Searching crystals of space group P-6m2 for a target density

This protocol describes a search through 11 crystals of space group P-6m2 for a density of 4.2 g/cm³, within 0.3 g/cm³. The candidates are calculated one by one with SIESTA at the LDA level.

The following table gives the known mean atomic mass of the candidates.

<table>
<tr><th>candidate</th><th>mean atomic mass (u)</th></tr>
<tr><td>HfNb3</td><td>114.3</td></tr>
<tr><td>TaMoTe2Se2</td><td>115.0</td></tr>
<tr><td>B2AsN</td><td>27.6</td></tr>
<tr><td>InCuSn2</td><td>103.9</td></tr>
<tr><td>TaNb3C4</td><td>63.5</td></tr>
<tr><td>KIn6Au4</td><td>137.8</td></tr>
<tr><td>Sn2SbBr</td><td>109.8</td></tr>
<tr><td>In2CO</td><td>64.4</td></tr>
<tr><td>WMoS4</td><td>68.0</td></tr>
<tr><td>Mn3Pt2Re3</td><td>139.2</td></tr>
<tr><td>ScGa3C3</td><td>41.5</td></tr>
</table>

For crystals of space group P-6m2, earlier results indicate that the density is mostly higher when the mean atomic mass is higher. The next candidate is chosen with this in mind.

For TaMoTe2Se2, the first candidate, the density is 8.5 g/cm³.

Too high. The next candidate should have a lower mean atomic mass, so we take WMoS4, whose mean atomic mass is 68.0 u. Result: 6.7 g/cm³.

Since we are above the target, we move to a lower mean atomic mass. ScGa3C3, at 41.5 u, gives 5.1 g/cm³.

The value exceeds the target. A candidate with a lower mean atomic mass is B2AsN (27.6 u), and its result is 3.6 g/cm³.

The search ran for four runs and did not find the wanted crystal. Both the rule that steered it and the results so far call for a mean atomic mass between 27.6 u and 41.5 u. The list of untried candidates contains no crystal with a mean atomic mass in that range. The closest result was that of B2AsN, 3.6 g/cm³.